Which of 10 crystals that contain gallium reaches a minimum optical phonon frequency of 70.47 cm⁻¹, within 3.00 cm⁻¹? To answer this, I computed the minimum optical phonon frequency of one candidate at a time with PBE in SIESTA.

The volume per atom of every candidate is known from earlier calculations and is given in the following table.

```
candidate,structure,volume per atom (Å³)
GaInSb2,R-3m,27.14
Ga3InSb2As2,Amm2,28.87
Na6ZnGa2,R-3m,27.04
CsGaSO,Pmm2,24.36
SrGaSiH,P3m1,19.23
GaN,wurtzite,11.86
Ga2AsP,P-4m2,22.70
Al2GaSb2As,Imm2,28.27
AlGaSbAs,Pmm2,27.22
ZnGa2Pt,P-3m1,18.15
```

Among crystals that contain gallium, a larger volume per atom has in earlier calculations mostly gone together with a lower minimum optical phonon frequency, and I relied on this to choose the next candidate.

I started the search with CsGaSO, whose minimum optical phonon frequency came out as 37.83 cm⁻¹.

This is too low, so I turned to a crystal with a smaller volume per atom: SrGaSiH, whose volume per atom is 19.23 Å³. It gave 120.65 cm⁻¹.

A straight line through the last two results puts the target at a volume per atom of about 22.34 Å³. Of the remaining candidates, Ga2AsP comes closest, at 22.70 Å³, and it gave 71.40 cm⁻¹.

This crystal is therefore the one I was looking for.